Li2FeNiO4 (I-4m2): solving for the biaxial strain in the (110) plane at a wanted maximum atomic spin moment

Question: at what biaxial strain in the (110) plane does the maximum atomic spin moment of Li2FeNiO4 (I-4m2) reach 2.794 μB, within 0.010 μB? I answered this with PBEsol calculations in VASP 6.6.1. There are no runs outside -1.6, -0.8, 0, +0.8 and +1.6 %, so intermediate settings cannot be checked.

I began at 0 % and got 2.759 μB.

That is too low, and one run does not show which direction helps, so I ran +0.8 % as well: 2.823 μB. Between 0 % and +0.8 % there is no other available setting, and the target, 2.794 μB, lies between their results without either one being within the tolerance. +0.8 % comes closest with 2.823 μB. Interpolating linearly gives roughly +0.44 % for the target.